Finding the share of Cl replaced by Br that gives Li6VCl8 (Fm-3m) a desired Debye temperature

The question here is at which share of Cl replaced by Br the Debye temperature of Li6VCl8 (Fm-3m) reaches 286 K, within 3 K. Calculations with PET-OMat-S in UPET are used to answer it. Calculations are available only at the following settings: 25, 50, 87.5 and 100 %.

The search opens with a run at 50 %, which gives 275 K. Since the result is too low and one point says nothing about the trend, we add a run at 87.5 %. It gives 233 K. That moved away from the target. The next run is therefore on the other side, at 25 %, and gives 288 K. This is within the tolerance, so the search ends here after three runs. An interpolation between the runs places the exact value of 286 K at roughly 28.8 %.

Each run mentioned above appears in the table that follows, listed in the sequence in which it was made.

| share replaced (%) | elastic Debye temperature (K) |
|---|---|
| 50 | 275 |
| 87.5 | 233 |
| 25 | 288 |